GaSb (zinc blende): the shear strain between [001] and [110] at which a target isotopically pure lattice thermal conductivity at 300 K is reached

The isotopically pure lattice thermal conductivity at 300 K of GaSb (zinc blende) is to be brought to 33.0 W/(m K), within 0.1 W/(m K), by choice of the shear strain between [001] and [110]. Runs at several settings are calculated with PBEsol in the unnamed plane-wave code. No settings other than 0, +1.2, +2.4 and +3.6 % are accessible for the runs.

The search is started at 0 %, where 33.6 W/(m K) results. Too high a value was returned by the first run, made at an extreme setting. This left settings on a single side, of which +2.4 % was taken next. It gave 32.1 W/(m K).

From a straight line through the last two results, the target is expected near +1.0 %. The run is made at +1.2 % and gives 32.9 W/(m K). Since the tolerance is satisfied, the search stops at this point, after three runs.